### Dependence of the volume per atom of Te (P3_121) on pressure

Question: at which pressure does the volume per atom of Te (P3_121) reach 34.0 Å³, within 0.2 Å³? The answer is obtained from r2SCAN calculations in VASP. Calculations are available only at 0, 0.5, 1, 1.5 and 2 GPa.

At 0 GPa, the calculation yields 36.2 Å³.

The result is too high. The next setting, 1 GPa, was taken on the side indicated by the fact that pressure lowers the volume per atom. It gave 34.1 Å³.

This meets the target within the tolerance. No further runs were made.